The biaxial strain in the (0001) plane required for GeTe (R3m) to have a density of 6.36 g/cm³, within a tolerance of 0.01 g/cm³, is found through a series of PBEsol calculations in Quantum ESPRESSO. Runs can be carried out at -3, -2, -1 and 0 %, and at no other setting.

Starting at -3 %, the calculation returns 6.56 g/cm³. It is known that stretching a crystal usually lowers its density. As the result so far is too high, the search moves to -1 %, where the value is 6.42 g/cm³. By a linear estimate through the last two points, the target lies at about -0.1 %. The next run therefore uses 0 % and gives 6.36 g/cm³. This value lies within the tolerance of the target, so the search stops here.